At which biaxial strain in the (100) plane does the density of GaIn3Bi4 (Pmm2) reach 9.28 g/cm³, within 0.02 g/cm³? PBEsol calculations in VASP answer this. Only -2.4, -1.2, 0, +1.2 and +2.4 % are available as settings for the runs.

The search begins at -2.4 %, which gives 9.33 g/cm³. The current result is too high. We use the fact that stretching a crystal usually lowers its density and choose -1.2 % as the next setting. This run gives 9.24 g/cm³. The target 9.28 g/cm³ lies between the results for -2.4 % and -1.2 %, which are neighbouring settings, but neither result falls within the tolerance. The closest is -1.2 %, with 9.24 g/cm³. A straight line between the two results reaches the target at about -1.7 %.